I want to find the strain along [111] under uniaxial stress at which Be4GaRe (F-43m) has a mean nearest-neighbour distance of 2.273 Å, within 0.001 Å. For this I use PBEsol in GPAW. The runs I have available cover 0, +1, +2 and +3 % and nothing in between.

My first calculation is at +3 %. It gives 2.262 Å. Since the first run sat at the edge of the range and fell short, I can only move in one direction. I take +1 % and obtain 2.272 Å. That meets the target 2.273 Å within the tolerance, and I stop.